The question addressed here is which biaxial strain in the (110) plane yields a Fermi velocity of 4.07 ×10⁵ m/s for V (bcc), within 0.01 ×10⁵ m/s. It is answered by PBEsol calculations in Elk 10.4.9. Runs can be carried out at -0.75, 0, +0.75 and +1.5 % and at no other settings.

The first calculation, at 0 %, gives 4.10 ×10⁵ m/s. This value is too high. Since a single run does not show in which direction the setting must be changed, a second calculation is performed at −0.75 %, which gives 4.11 ×10⁵ m/s. The result moved away from the target, and the search is continued in the opposite direction at +0.75 %, where 4.07 ×10⁵ m/s is obtained. This result meets the target within the tolerance. The search was accordingly concluded, three runs having been made in all.

A complete list of the runs, arranged in the sequence in which they were carried out, is given in the table below.

| strain (%) | mean Fermi velocity (×10⁵ m/s) |
|---|---|
| 0 | 4.10 |
| −0.75 | 4.11 |
| 0.75 | 4.07 |